### Tuning the uniaxial stress of Hf3TiW8 (R3m) by strain along [0001] under uniaxial stress

The aim is to find the strain along [0001] under uniaxial stress at which Hf3TiW8 (R3m) has a uniaxial stress of −4.6 GPa, to within 0.5 GPa. Calculations were carried out with PBEsol in SIESTA. Only the following settings can be computed: -1.6, -0.8, +0.8 and +1.6 %.

Starting at +0.8 %, the calculation returns 2.3 GPa. The result up to this point is too high. Given that more stretching needs more tensile stress, the setting −1.6 % is taken next, and it gives −4.6 GPa. This agrees with the target of −4.6 GPa within the tolerance, and the search ends after two runs.